Adjusting biaxial strain in the (001) plane to reach a chosen volume per atom in TiO2 (I4_1/amd)

The task was to determine at which biaxial strain in the (001) plane TiO2 (I4_1/amd) has a volume per atom of 11.84 Å³ to within 0.02 Å³. I answered it with PBE runs in VASP. The available settings are limited to -2.4, -1.2, 0, +1.2 and +2.4 %, and I have no runs at any other value.

The first run, at 0 %, gave 11.70 Å³.

The last value was too low. Because stretching a crystal usually gives it more volume, I chose +1.2 % for the next run, and it gave 11.78 Å³.

The linear estimate from the two latest runs is +2.1 %. Taking the nearest setting, +2.4 %, I obtained 11.88 Å³.

I found no setting that gives 11.84 Å³ within the tolerance. The settings +1.2 % and +2.4 % are adjacent, and their results lie on either side of the target without reaching it. Of the two, +2.4 % comes closest with 11.88 Å³. Interpolating linearly, the target would be reached at about +1.9 %.